Using SIESTA with LDA, the effective electron mass is calculated for candidates from 10 crystals of space group P4/mmm, one at a time, until one reaches 0.44 mₑ within 0.01 mₑ. Earlier calculations give the following values of band gap for the candidates.

```
candidate   band gap (eV)
NaLiBr2               4.5
BaSrHf2O6             3.5
RbNaPb2F6             2.3
RbNaPb2Br6            1.2
BaHfAl2O6             2.0
SrSn2PbO6             1.2
NaTlI2                1.6
Na2HI                 2.7
Mg2ZnCdO4             0.3
InTlI2                0.7
```

The choice is guided by earlier results for crystals of space group P4/mmm, in which a larger band gap usually accompanies a larger effective electron mass.

The first candidate is Mg2ZnCdO4, whose effective electron mass comes out at 0.22 mₑ. With the value below the target, a candidate with a larger band gap is needed, and RbNaPb2F6 (2.3 eV) gives 0.45 mₑ. This crystal is therefore the one being looked for.